Search for a specified lattice parameter c in crystals of space group R3m that contain iodine

Using PBE+D3(BJ) in GPAW 26.7.0, we calculate the lattice parameter c of 12 crystals of space group R3m that contain iodine one by one until a value of 22.9484 Å, within 0.3000 Å, is found.

The candidates and their known mean atomic mass are as follows.

| candidate | mean atomic mass (u) |
|---|---|
| Zn2PI | 72.2 |
| CaMgPI | 55.6 |
| Hg2PI | 139.8 |
| Mg2AsI | 62.6 |
| Hg2AsI | 150.8 |
| MoAsI | 99.3 |
| In2PI | 96.9 |
| AlCuAsI | 73.1 |
| Be2PI | 44.0 |
| Cd2PI | 95.7 |
| LuTlPI | 134.3 |
| NiICl | 73.7 |

Earlier results for crystals of space group R3m that contain iodine link a higher mean atomic mass to a larger lattice parameter c in most cases, and the candidates are chosen accordingly. We start with NiICl, which gives 18.0369 Å. This is below the target, so a crystal with a higher mean atomic mass is next: Hg2PI, with 139.8 u. It gives 23.0149 Å. This matches the target of 22.9484 Å, so the search ends with this crystal.